The mean nearest-neighbour distance of Sr (fcc) as a function of share of Sr replaced by Ca

The aim was to find the share of Sr replaced by Ca at which Sr (fcc) has a mean nearest-neighbour distance of 3.92 Å, to within 0.02 Å, using PBE calculations in VASP. The available runs are restricted to 0, 37.5, 62.5, 75 and 100 %, and intermediate settings were not computed.

The search began at 0 %, where the value is 4.26 Å. With the first run at an extreme setting giving too high a value, there was only one way to go, and 37.5 % was run next, giving 4.13 Å.

The last two runs, joined by a straight line, suggest roughly 98 %, and the nearest setting we could use, 100 %, yields 3.91 Å. This lies within the tolerance around the target of 3.92 Å, so the search ends after three runs.